The aim is to find the pressure at which the lattice parameter c of CdH6C2 (P2_1/c) reaches 7.305 Å, within 0.030 Å. This is determined by a series of PET-OMat-S+D3(BJ) calculations in UPET. Within this study, a crystal can be evaluated at 0, 0.5, 1 and 2 GPa only.

At 2 GPa, the initial calculation yields 7.127 Å. The result up to this point is too low. Given that pressure usually shortens the lattice parameters, the setting 1 GPa is examined next. It gives 7.316 Å. This value satisfies the tolerance, and the search therefore ends.